At which share of Ge replaced by Hf does the lattice parameter b of Si3Ge3N8 (Imm2) come to 6.2273 Å, within 0.0100 Å? The question is addressed by calculations with PBE, carried out in GPAW 26.7.0. Runs can be carried out at 0, 33.3, 66.7 and 100 %, and at no other settings.

The search begins at 0 %, where the result is 5.7155 Å. Because the opening run at the extreme end of the range already produced a value below the target, the search could move in one direction only. At 33.3 % the result was 5.8500 Å. The last step moved in the right direction but not far enough. A run further on, at 66.7 %, gives 6.1919 Å. Since the last step did not go far enough, the setting is moved further in the same direction, to 100 %, where the result is 6.2291 Å. In total four runs were needed, as this result falls within the tolerance.

The following table collects every run described in this article, arranged in the sequence in which it was performed.

| share replaced (%) | b (Å) |
|---|---|
| 0 | 5.7155 |
| 33.3 | 5.8500 |
| 66.7 | 6.1919 |
| 100 | 6.2291 |